At what biaxial strain in the (001) plane does the mean nearest-neighbour distance of SrTi2PbO6 (P4/mmm) reach 2.0748 Å, within 0.0020 Å? We answer this with calculations using PBEsol in GPAW 26.7.0. Only the following settings are available for runs: -3, -2, -1 and 0 %.

We begin at 0 % and obtain 2.1127 Å. The value so far is too high. Since stretching a crystal usually moves its atoms apart, the next setting should be -2 %. The run at -2 % gives 2.0887 Å. From a straight line through the last two points we estimate -3.2 %. The closest setting available is -3 %, giving 2.0746 Å. Since this is within the tolerance, the search is finished after three runs.